At which biaxial strain in its plane does the mean nearest-neighbour distance of CaSnO2 (single layer) come to 2.1523 Å, within 0.0005 Å? I answered this with PET-OMat-S+D3(BJ) calculations in UPET 0.3.1. The settings are limited to -1.6, -0.8, 0, +0.8 and +1.6 %, so any run has to use one of them.

My first run was at 0 %. It gave 2.1566 Å.

The value so far is too high. Since stretching a crystal usually moves its atoms apart, I moved to −1.6 %, which gave 2.1476 Å.

The last two runs put the target at about −0.76 % on a straight line. At −0.8 %, the nearest available setting, I got 2.1524 Å.

Since this lies within the tolerance, no further runs were needed. The search took three runs in total.